## Searching among crystals that contain sulfur for a given effective hole mass

Calculations with LAK in VASP are used to find which of 10 crystals that contain sulfur reaches an effective hole mass of 0.366 mₑ, within 0.040 mₑ. We go through the candidates one by one. A different method, r2SCAN, was used to relax the structures first. For every candidate, the band gap is already known from earlier calculations. Here they are.

\begin{tabular}{lrr}
\hline
candidate & structure & band gap (eV) \\
\hline
Mg3Te2S & C2/m & 0.9 \\
SnS & Pnma & 1.4 \\
Cd4TeSe2S & Cm & 1.0 \\
MgCd2S3 & Imm2 & 2.6 \\
CaMg4PbS6O24 & P-3 & 5.6 \\
KYS2 & R-3m & 3.0 \\
Cd5Te4S & R3m & 0.9 \\
Cu2GePbS4 & I-4 & 1.1 \\
MgCd4HgS6 & Cm & 1.8 \\
PbSb2S3O3 & Cm & 2.5 \\
\hline
\end{tabular}

We can make use of earlier results for crystals that contain sulfur. In those, the band gap and the effective hole mass mostly rise together, so a larger band gap points to a larger effective hole mass.

The search opens with KYS2, whose effective hole mass turns out to be 0.640 mₑ. We are above the target, so the next crystal should have a smaller band gap. MgCd2S3 fits, with 2.6 eV, and gives 0.580 mₑ. From the last two points, a straight line gives a band gap of about 1.2 eV for the target. We pick Cu2GePbS4, whose band gap of 1.1 eV is nearest, and obtain 0.919 mₑ. This is a setback. Cu2GePbS4 lands further from the target, contrary to the rule of thumb, which shows that the band gap is not the only factor. We keep searching. We are above the target, so the next crystal should have a smaller band gap. Cd5Te4S fits, with 0.9 eV, and gives 0.251 mₑ. That is too low, so next we pick a crystal with a larger band gap: Cd4TeSe2S, at 1.0 eV. It gives 0.331 mₑ. The result lies within the tolerance, so we have found the crystal we wanted after five runs.